## Adjusting biaxial strain in the (0001) plane to reach a target volume per atom for LiNbO3 (R-3c)

This section determines the biaxial strain in the (0001) plane for which the volume per atom of LiNbO3 (R-3c) is 10.923 Å³ within 0.040 Å³. All runs use WC in SIESTA. Runs are available at -3, -1.5, 0, +1.5 and +3 % and at no intermediate or further settings.

The first run, at 0 %, gives 10.704 Å³. It is known that stretching a crystal usually gives it more volume. With the current value too low, this points to +1.5 % as the next setting. The run gave 10.910 Å³. This is sufficiently close to the target of 10.923 Å³, so the search ends after two runs.